The question was at which biaxial strain in the (010) plane the in-plane stress of Fe2Co3Ni6Pt (Pm) came to 2.0 GPa, within 0.2 GPa. This was answered by EAM calculations in LAMMPS 22 Jul 2025. Only the settings -2, -1, +1 and +2 % were available for runs.

The series began at +1 %, with a result of 1.4 GPa.

Result too low. Because more stretching needs more tensile stress, the search moved to +2 %, which returned 2.4 GPa. The search stopped without success. Runs at the neighbouring settings +1 % and +2 % fell on either side of the target, 2.0 GPa, both outside the tolerance. +2 % was the closer, with 2.4 GPa. By linear interpolation the target corresponded to about +1.6 %.